# Setting the density of SiGe5N8 (R-3m) by adjusting the biaxial strain in the (10-10) plane

This section determines the biaxial strain in the (10-10) plane for which SiGe5N8 (R-3m) attains a density of 6.119 g/cm³, to within 0.020 g/cm³, using MACE-MPA-0 calculations in MACE 0.3.16. Only the settings -2, -1, 0, +1 and +2 % are available for the runs.

The first calculation, at 0 %, gives 6.033 g/cm³.

So far the value is too low. Since stretching a crystal usually lowers its density, the next setting should lie on the side that corrects this, and −1 % was chosen. It gave 6.129 g/cm³. This is close enough to the target to end the search, which took two runs in total.